Using PBEsol in VASP 6.6.1, I searched for the biaxial strain in the (10-10) plane at which the volume per atom of NbMo2N3 (P-6m2) equals 10.12 Å³, within a tolerance of 0.01 Å³. Please keep in mind that the runs are restricted to -1, -0.5, 0, +0.5 and +1 %.

I began at −0.5 %, which gave 10.00 Å³.

With the result too low, I relied on the fact that stretching a crystal usually gives it more volume. That points towards 0 %, which gave 10.06 Å³.

The last two runs, joined by a straight line, suggest about +0.50 %. At +0.5 %, the nearest setting available, the result was 10.12 Å³.

As this is within the tolerance, no further runs were needed. The search took three runs in total.